# Finding the share of Nb replaced by Cr that gives TaNbN2 (P-6) a chosen formation energy

The task is to find the share of Nb replaced by Cr at which the formation energy of TaNbN2 (P-6) reaches -0.766 eV/atom, within 0.020 eV/atom. We answer this with SevenNet-0 calculations in SevenNet 0.13.0. Runs are limited to 0, 33.3, 66.7 and 100 %, and no other setting can be chosen.

At 100 %, the first calculation gives -0.593 eV/atom.

With the first result too high and the first setting already at the edge of the range, there is only one direction left to search. Running 33.3 % next gives -0.780 eV/atom. With that, the target is reached within the tolerance and the workflow stops.